A search was made among 13 crystals of space group Imm2 that contain carbon for a formation energy of 0.323 eV/atom, within 0.070 eV/atom, with each candidate calculated in turn using PBEsol in Quantum ESPRESSO 7.5. The following table records the volume per atom of the candidates, taken from calculations made earlier.

```
candidate   volume per atom (Å³)
HfTi2CN2                   10.29
Si2Ge2PbC                  20.89
Si2Ge2SnC                  18.99
TiMo3CN                    11.97
NaLiC2                     14.97
NbSi2Ge2C                  17.51
TaSi2Ge2C                  17.49
HfTaNbC3                   11.34
Ti2VCN2                     9.17
Ta3CN2                     11.44
Hf2Ti2NbC5                 11.08
Ti2NbCN2                    9.91
Sc3CoB2C2                  11.60
```

Earlier work on crystals of space group Imm2 that contain carbon had shown a general tendency for a larger volume per atom to accompany a higher formation energy, and the search followed this tendency. NaLiC2 was calculated first, and its formation energy was found to be 0.249 eV/atom. The value lay below the target, so the search moved to a larger volume per atom. For TaSi2Ge2C, with 17.49 Å³, the calculation gave 0.270 eV/atom. The value agreed with the target of 0.323 eV/atom, so this crystal was taken as the one sought.